## Finding the biaxial strain in the (001) plane at which BaO (rock salt) reaches a target volume per atom

At which biaxial strain in the (001) plane the volume per atom of BaO (rock salt) comes to 21.74 Å³, within 0.07 Å³, is settled here by calculations with SevenNet-l3i5 in SevenNet 0.13.0. Only the settings -2.4, -1.2, 0, +1.2 and +2.4 % were available for the runs.

First, 0 % is tried, giving 22.09 Å³.

It is known that stretching a crystal usually gives it more volume. With the present value too high, the next run therefore uses -1.2 %, which yields 21.78 Å³. The tolerance is satisfied at this point, which concludes the search.